For 9 crystals of space group I4mm that contain copper, the Fermi velocity is calculated with PBEsol in GPAW, candidate by candidate, until one reaches 3.31 ×10⁵ m/s within 0.30 ×10⁵ m/s. Earlier calculations give the mean nearest-neighbour distance of each candidate, listed below.

\begin{tabular}{lr}
\hline
candidate & mean nearest-neighbour distance (Å) \\
\hline
TiAlCu & 2.590 \\
AlCuSn & 2.682 \\
CuSnO2 & 2.044 \\
GaCuSn & 2.701 \\
CoNiCu & 2.432 \\
AlCuAg & 2.594 \\
NiCuRu & 2.513 \\
InCuSn & 2.820 \\
AlCoCu & 2.435 \\
\hline
\end{tabular}

Earlier results for crystals of space group I4mm that contain copper show that those with a larger mean nearest-neighbour distance mostly have a higher Fermi velocity. The search uses this to choose the next candidate. The first run, for GaCuSn, yields a Fermi velocity of 11.44 ×10⁵ m/s. To lower the result, the search moves to a smaller mean nearest-neighbour distance, choosing CoNiCu (2.432 Å). Its result is 3.25 ×10⁵ m/s. This crystal meets the target of 3.31 ×10⁵ m/s, found after two runs.